Dependence of the minimum direct gap of GaS (R3m) on strain along [0001] under uniaxial stress

This section determines the strain along [0001] under uniaxial stress at which the minimum direct gap of GaS (R3m) equals 1.801 eV to within 0.010 eV, using PBE+D3(BJ) calculations in GPAW 26.7.0. Within the present scheme, calculations are possible exclusively at 0, +1.2, +2.4 and +3.6 %.

The initial run is made at 0 % and yields 1.546 eV. The search began at an extreme of the available settings. The value obtained there was too low, which leaves only settings on one side. Of these, +2.4 % is taken next and gives 1.718 eV.

A straight line through the last two runs reaches the target at about +3.6 %. The nearest available setting, +3.6 %, gives 1.796 eV. With 1.796 eV at +3.6 %, the target of 1.801 eV is met, after three runs.